Which pressure gives Hf2Ti2C3N (R3m) a mean nearest-neighbour distance of 2.216 Å, allowing 0.002 Å? The answer comes from calculations with PBE, run in VASP. Runs can only be done at 0, 3, 6 and 12 GPa. Nothing in between is available.

At 12 GPa, the first calculation yields 2.183 Å. So far the result is too low. It is known that pressure usually brings the atoms closer together. This points to 3 GPa as the next setting, and it gives 2.206 Å. From a linear estimate through the last two points, the target lies near -0.9 GPa. The closest available setting, 0 GPa, yields 2.215 Å. That is close enough to the target of 2.216 Å, so the search stops here after three runs.